Which biaxial strain in the (010) plane brings the mean nearest-neighbour distance of CuCl2 (Pnnm) to 2.259 Å within 0.001 Å? Runs with rev-vdW-DF2 in VASP answer this. We can only run the calculations at -3, -2, -1 and 0 %.

A first calculation at 0 % returns 2.267 Å. So far the result is too high. We know that stretching a crystal usually moves its atoms apart. This points to −1 %, which gives 2.262 Å. The linear estimate is about −1.6 %. We use −2 %, the nearest setting, and obtain 2.257 Å. Between −2 % and −1 % there is no further setting to try. Their results enclose the target of 2.259 Å, yet neither meets the tolerance. The best is −2 %, at 2.257 Å. A linear estimate puts the target at about −1.6 %.